The biaxial strain in the (001) plane at which the volume per atom of PtSn3P2 (P1) comes to 22.38 Å³, within 0.03 Å³, is sought. Calculations were performed with PBEsol in the unnamed code. No settings other than -2.4, -1.6, -0.8 and 0 % were considered in the calculations.

The first run, at 0 %, gives 22.58 Å³.

The next run used −0.8 %, which gave 22.40 Å³. This setting was chosen on the side indicated by physics, since stretching a crystal usually gives it more volume and the preceding value was too high.

The target 22.38 Å³ is thereby reached within the tolerance, and no further runs were made.